At which biaxial strain in the (11-20) plane does the volume per atom of W4Mo3N7 (P-6m2) come to 10.235 Å³, within 0.030 Å³? We answer this with calculations using r2SCAN in VASP. The settings available for the runs were -2.4, -1.2, 0, +1.2 and +2.4 %, and no others.

Our first run is at -2.4 %, and it comes out at 9.911 Å³. The value so far is too low. Since stretching a crystal usually gives it more volume, the next setting should lie on the side that corrects this, so we try 0 %, which gives 10.221 Å³. With this result inside the tolerance, we can stop the search.